**Which of the crystals that contain indium has the wanted band gap**

I search 10 crystals that contain indium for a band gap of 0.297 eV, within 0.060 eV. Each candidate gets its own LDA calculation in GPAW 26.7.0. The structures come from an earlier relaxation with PBE, not with the method used here. Here is the known mean atomic mass of every candidate.

| candidate | structure | mean atomic mass (u) |
|---|---|---|
| Ga2In4Sb3As3 | P-4m2 | 99.06 |
| Al2Ga3In3N8 | Pm | 44.98 |
| AlIn3Sb4 | Cm | 107.31 |
| Al2Ga3InN6 | Cm | 38.50 |
| AlIn3 | P-6m2 | 92.86 |
| GaIn2Sb3 | C222_1 | 110.77 |
| Al3GaIn2As6 | Cm | 69.15 |
| GaInP2 | Pmc2_1 | 61.62 |
| GaIn2BiO6 | R3 | 60.43 |
| InP | R-3m | 72.90 |

For crystals that contain indium, earlier results show the band gap mostly falling as the mean atomic mass rises. I use this to pick the next candidate.

The first candidate is Al2Ga3In3N8, with a band gap of 0.978 eV.

Since the result lies above the target, I pick InP, whose mean atomic mass is higher at 72.90 u. It gives 0.246 eV.

That is within the tolerance, so this is the crystal the search was for.